The question is at which biaxial strain in the (11-20) plane the volume per atom of ScZnInO4 (R3m) reaches 12.90 Å³, within 0.02 Å³. This can be answered with calculations using PBEsol in VASP 6.6.1. Only the following settings can be run: 0, +0.75, +1.5 and +2.25 %.

I started at +0.75 %, which gives 12.70 Å³.

The value so far is too low. Since stretching a crystal usually gives it more volume, the next setting to try is +1.5 %, which gives 12.80 Å³.

A linear estimate based on the last two runs suggests +2.25 %. The closest setting is +2.25 %, and the calculation there gives 12.90 Å³.

That is within tolerance of the target, so the search stops here.